Which of 11 crystals of space group Pmm2 that contain nitrogen reaches a Fermi velocity of 3.3 ×10⁵ m/s? A deviation of up to 0.2 ×10⁵ m/s is accepted. The candidates are calculated one after the other, using r2SCAN in VASP 6.6.1. The volume per atom of each candidate is known from earlier calculations. The values are listed below.

```json
[
  {"candidate": "CrWN2", "volume per atom (Å³)": 9.175},
  {"candidate": "WMoSiN", "volume per atom (Å³)": 12.813},
  {"candidate": "BaPbNCl", "volume per atom (Å³)": 27.281},
  {"candidate": "AlGaSbN", "volume per atom (Å³)": 18.541},
  {"candidate": "GaBAsN", "volume per atom (Å³)": 13.588},
  {"candidate": "TaWN2", "volume per atom (Å³)": 10.521},
  {"candidate": "TiNbCN", "volume per atom (Å³)": 10.789},
  {"candidate": "TiVN2", "volume per atom (Å³)": 9.145},
  {"candidate": "VWN2", "volume per atom (Å³)": 9.398},
  {"candidate": "AlGaBiN", "volume per atom (Å³)": 19.494},
  {"candidate": "AlBPN", "volume per atom (Å³)": 11.133}
]
```

The choice of candidates relies on earlier results for crystals of space group Pmm2 that contain nitrogen. There, the Fermi velocity mostly rises with the volume per atom. Those with a larger volume per atom mostly have a higher Fermi velocity.

1. First, AlBPN is tried. Its Fermi velocity is 8.5 ×10⁵ m/s.
2. Since the value is too high, TiVN2 follows. Its volume per atom of 9.145 Å³ is smaller. The calculation gives 2.2 ×10⁵ m/s.
3. The target should lie near a volume per atom of 9.492 Å³, by a straight line through the last two results. VWN2 has 9.398 Å³, the nearest value left. The calculation gives 4.0 ×10⁵ m/s.
4. Too high. The next pick is CrWN2, whose volume per atom is smaller, at 9.175 Å³. It gives 3.3 ×10⁵ m/s.

The tolerance is met. This crystal is the result of the search.